### The mean nearest-neighbour distance of AuPdSn2 (P-31m) as a function of pressure: locating a target value

The aim here is to find the pressure at which the mean nearest-neighbour distance of AuPdSn2 (P-31m) comes to 2.727 Å, within 0.002 Å. Each step is a PBEsol calculation run in VASP 6.6.1. Calculations are available only at 0, 2, 4 and 6 GPa, so the answer has to be one of these settings.

At 2 GPa, the starting point, the result is 2.754 Å. The value so far is too high. Since pressure usually brings the atoms closer together, the next setting to try is 4 GPa, which gives 2.739 Å. Drawing a straight line through the last two results, we expect the target near 5.6 GPa. We therefore run at 6 GPa, the closest available setting, and obtain 2.726 Å. This lies within the tolerance, so 2.727 Å counts as reached after three runs in total.